The task is to find the biaxial strain in the (0001) plane that brings the mean nearest-neighbour distance of MoTeSe (P6_3mc) to 2.602 Å, within 0.001 Å, with PET-OMat-S+D3(BJ) calculations in UPET. No settings other than -1, -0.5, 0, +0.5 and +1 % were accessible to the calculations.

The search starts at 0 %, which gives 2.595 Å. Since stretching a crystal usually moves its atoms apart and the present value is too low, +1 % is the natural next setting. It yields 2.602 Å. This lies within the tolerance, and the search ends after two runs.